# A target electron affinity among films with (110) faces that contain nitrogen

The goal is to find, among 16 films with (110) faces that contain nitrogen, one with an electron affinity of 2.654 eV to within 0.100 eV. We compute the electron affinity candidate by candidate, using PBE in CP2K. For the structures, we used ones already relaxed with PBEsol, a separate method from the one used here.

Here is the band gap for every candidate, taken from earlier calculations:

```
candidate,crystal structure,film,band gap (eV)
YSc4InN6(110),–,"9 Å, In at the surface",0.464
YSc4GaN6(110),–,"9 Å, Ga at the surface",0.375
YSc4AlN6(110),–,"9 Å, Al at the surface",0.274
ScAlIn2N4(110),–,"9 Å, Al at the surface",0.211
AlN(110),rock salt,10.0 Å,1.114
Sc3In2N5(110),I4/mmm,9.1 Å,1.129
Al5P3N2(110),–,"10 Å, N at the surface",0.217
NaSi2N3(110),Cmc2_1,14.3 Å,3.231
Sc4GaN5(110),C2/m,8.9 Å,0.855
YSc3InN5(110),I4mm,9.2 Å,0.727
Sc3AlInN5(110),I4mm,4.5 Å,0.734
Ti2N2O(110),Cmc2_1,20.5 Å,2.026
Sc2AlGaN4(110),P4/mmm,10.8 Å,0.434
YScN2(110),P4/mmm,4.7 Å,0.345
Ga5B2N7(110),–,"11 Å, B at the surface",1.323
YAl2N3(110),Cmc2_1,10.0 Å,2.090
```

We can lean on earlier results here. For films with (110) faces that contain nitrogen, a larger band gap mostly comes with a smaller electron affinity. The search opens with Sc2AlGaN4(110), with an electron affinity of 3.325 eV. The result exceeds the target, and the search turns to a larger band gap. The choice is AlN(110), at 1.114 eV, which yields 3.410 eV. Here the rule of thumb fails, since AlN(110) ends up further from the target, so something besides the band gap plays a part. As the value is above the target, Ti2N2O(110) is chosen next for its larger band gap of 2.026 eV. It yields 2.562 eV. So the search is over, since this crystal is the one being looked for.